The uniaxial stress of Co3Pd (P-3m1) depends on the strain along [0001] under uniaxial stress. We seek the setting that gives 4.0 GPa, within 0.8 GPa, using calculations with MEAM in LAMMPS 22 Jul 2025. The search is restricted to the settings at which runs can be performed, namely -3, -1.5, +1.5 and +3 %.

The first run, at +3 %, gives 8.0 GPa. Because more stretching needs more tensile stress, a result that is too high tells us on which side of the current setting to look. The next run uses -1.5 % and yields -4.3 GPa. From a linear estimate based on the last two runs, the target should be reached at about +1.5 %. The run at +1.5 %, the nearest possible setting, gives 4.1 GPa. This value is close enough to 4.0 GPa, and the search is complete after three runs.